For 12 crystals that contain titanium I look for a formation energy of −0.3728 eV/atom, allowing 0.0800 eV/atom. The formation energy is calculated in VASP 6.6.1 with optB88-vdW, one candidate after another.

The volume per atom of each candidate is known from earlier calculations and is listed below.

```
candidate,structure,volume per atom (Å³)
TiWC,P3m1,12.596
TiNbAl2,Heusler,16.476
TiCuAg,P3m1,15.601
MgTiO3,R3c,10.347
Ti2Co3PtIr2,C2/m,13.308
HfTiSi4,F222,15.473
TiTaW2,P4mm,16.614
Ti3Ga,P6_3/mmc,16.099
Ti3Sn,P6_3/mmc,17.855
HfTi2N3,I4/mmm,10.423
Hf3Ti2NbN6,Amm2,11.005
Zr4TiN5,R-3m,11.639
```

For crystals that contain titanium, earlier results show that a higher formation energy mostly comes with a larger volume per atom. This guides my choice among the candidates.

I start with Hf3Ti2NbN6 and obtain −1.8140 eV/atom. The value falls short of the target. Next comes HfTiSi4, with a larger volume per atom of 15.473 Å³, and it gives −0.4052 eV/atom. The search is complete after two runs, since this is the crystal sought.